The search is among 10 crystals of space group I-4m2. The target is a longitudinal speed of sound of 4.98 km/s, within 0.20 km/s. Calculations are made singly, with PET-OMat-S in UPET 0.3.1. Values of volume per atom from earlier calculations are available for all candidates. They are shown here.

```
candidate  volume per atom (Å³)
CdHgTeSe                 33.448
ZnCd2Te3                 33.983
Al2InAs2P                24.368
Al3AsP2                  21.720
BaFeHgAs2                24.641
Ga2InBi3                 35.986
Al2InAsN2                15.985
Hg5Te2S3                 30.714
Hg5TeSe4                 32.016
Li2CoCuO4                 8.642
```

Earlier results are available for crystals of space group I-4m2. They show that those with a larger volume per atom mostly have a lower longitudinal speed of sound, and the candidates are chosen accordingly. A first calculation is made for Hg5TeSe4. It gives 2.78 km/s. Too low a value is found. Next comes Al3AsP2, whose volume per atom is smaller, at 21.720 Å³. The result is 6.99 km/s. The last two results are joined by a straight line. It meets the target near a volume per atom of 26.636 Å³. So BaFeHgAs2 is taken, at 24.641 Å³, and gives 3.08 km/s. By a linear estimate, a volume per atom of about 23.222 Å³ is needed. The closest remaining candidate is Al2InAs2P (24.368 Å³). The result is 5.29 km/s. The search ends without a match. From the results so far and the search rule, the wanted crystal should have a volume per atom between 24.368 Å³ and 24.641 Å³. No untried candidate falls in this range. The closest result was obtained for Al2InAs2P, at 5.29 km/s.